Screening of crystals that contain aluminium for a target formation energy

The question addressed is which of 13 crystals that contain aluminium has a formation energy of -0.4288 eV/atom, within 0.1000 eV/atom. The formation energy is calculated one candidate at a time with MACE-MPA-0+D3(BJ) in MACE.

Earlier calculations provide the mean nearest-neighbour distance of every candidate, as shown below.

```
candidate      structure  mean nearest-neighbour distance (Å)
CaZrAl2O6         P4/mmm                               1.9688
AlGa5SbAs5            P2                               2.4713
LaTiAl2O6          I-42m                               1.9684
AlGaP2Se8             C2                               2.2625
Al4Ga2Sb3AsP2         P1                               2.4312
Al5Ga2As7             C2                               2.4529
Y2Sc2AlN5           R-3m                               2.2531
AlBiO3              P4mm                               1.9417
YScAl2O6            Imm2                               1.9388
ScAlGa2O6             R3                               1.9231
AlGa2In3As3P3       P31c                               2.4794
Al5InSb6            P3m1                               2.6671
YAlO3               Pnma                               1.9786
```

The selection is guided by a trend seen in earlier results for crystals that contain aluminium: where the mean nearest-neighbour distance is larger, the formation energy is mostly higher as well.

1. A first calculation was made for CaZrAl2O6, giving -3.1475 eV/atom.
2. The value is too low. The search moves to a larger mean nearest-neighbour distance. For AlGa5SbAs5, with 2.4713 Å, the result is -0.2899 eV/atom.
3. From a straight line through the last two points, the target is expected at a mean nearest-neighbour distance of about 2.4469 Å. The run was made for Al5Ga2As7, whose mean nearest-neighbour distance of 2.4529 Å is closest, giving -0.3961 eV/atom.

With this result, the crystal sought is identified, and the search is stopped.